### Search over biaxial strain in the (001) plane for a wanted Fermi velocity of In2BiBr (Imm2)

Calculations with PBE in SIESTA 5.4.2 were used to find the biaxial strain in the (001) plane at which In2BiBr (Imm2) has a Fermi velocity of 6.3 ×10⁵ m/s, within 0.1 ×10⁵ m/s. The calculations were done on structures that had previously been relaxed with PBEsol. The answer has to be looked for among 0, +0.75, +1.5 and +2.25 %, since runs are possible at these settings only.

The first run, at 0 %, gave 7.2 ×10⁵ m/s. Since the first run already used an extreme setting and its value came out too high, the search could only continue in one direction. The next run was made at +1.5 %, which gave 6.5 ×10⁵ m/s.

A linear estimate from the last two runs puts the target at about +1.93 %, so the nearest setting available, +2.25 %, was used next. It gave 6.3 ×10⁵ m/s. The target of 6.3 ×10⁵ m/s is met within the tolerance, so no further runs were needed.